Calculations with GLLB-SC in GPAW 26.7.0 are carried out at several values of the biaxial strain in the (001) plane until the minimum direct gap of ZnCd2WN4 (Pc) lies within 0.02 eV of 2.56 eV. The geometries were taken from an earlier relaxation with r2SCAN. Only the settings -1.5, -0.75, 0, +0.75 and +1.5 % may be used for the runs.

The search begins at 0 %, which gives 2.72 eV.

Since the result is too high and its trend with the setting is not yet known, a further run follows at +0.75 %, with 2.64 eV.

The straight line through the two most recent results meets the target at about +1.50 %. The nearest possible setting is +1.5 %, and it gives 2.56 eV.

That result lies within the tolerance, and the search is complete.

The complete sequence of runs is tabulated below.

```
strain (%),minimum direct gap (eV)
0,2.72
0.75,2.64
1.5,2.56
```